Question: at which strain along [100] under uniaxial stress does the density of Fe4Co5Ni (P4/mmm) reach 8.571 g/cm³, within 0.007 g/cm³? Answered with r2SCAN calculations in VASP. The available settings are -3, -1.5, 0, +1.5 and +3 %, and no runs can be made at other values.

Starting at +3 %, the result is 8.438 g/cm³. The value so far is too low. Since stretching a crystal usually lowers its density, the next setting is 0 %, which gives 8.512 g/cm³.

The last two points put the target near -2.4 % on a straight line. Run at -3 %, the nearest available, gives 8.586 g/cm³. Between -3 % and 0 % the result crosses the target. Trying -1.5 %: 8.549 g/cm³. The search ends without a match. -3 % and -1.5 % are neighbours among the available settings, and their results bracket 8.571 g/cm³ without either falling within the tolerance. Closest is -3 %, with 8.586 g/cm³. Linear interpolation puts the target at about -2.4 %.